Calculations with SCAN in VASP are carried out on 13 crystals that contain calcium, one at a time, to find one with a minimum direct gap of 1.3 eV, within 0.2 eV. All calculations were performed on structures that had been relaxed beforehand with PBEsol.

The table below gives the known mean atomic mass of every candidate.

| candidate | structure | mean atomic mass (u) |
|---|---|---|
| Ca2ZrTiO6 | P4mm | 31.52 |
| CaCu2SnSe4 | I-4 | 75.22 |
| Sr2CaMoO6 | Fm-3m | 40.73 |
| SrCaZrHfO6 | F-43m | 49.34 |
| RbCaAs | P4/nmm | 66.82 |
| BaCaTi2O6 | P4mm | 36.91 |
| Ca2Ta2O7 | Fd-3m | 50.37 |
| CaCO3 | R-3c | 20.02 |
| CaZnTe2 | R-3m | 90.16 |
| BaCa2Sn3O9 | P4/mmm | 47.84 |
| CaLi2SiO4 | I-42m | 18.25 |
| CaSn2PbO6 | P4/mmm | 58.07 |
| CaZrAl2O6 | P4/mmm | 28.13 |

Earlier results for crystals that contain calcium show that those with a higher mean atomic mass mostly have a smaller minimum direct gap. This relation is used to guide the choice of candidates.

For CaLi2SiO4, the first crystal considered, the calculation gives 6.6 eV. Since the result exceeds the target, the next candidate should have a higher mean atomic mass. CaZnTe2, at 90.16 u, is selected and yields 1.4 eV. The value agrees with the target of 1.3 eV within the tolerance, so this crystal is the one being looked for.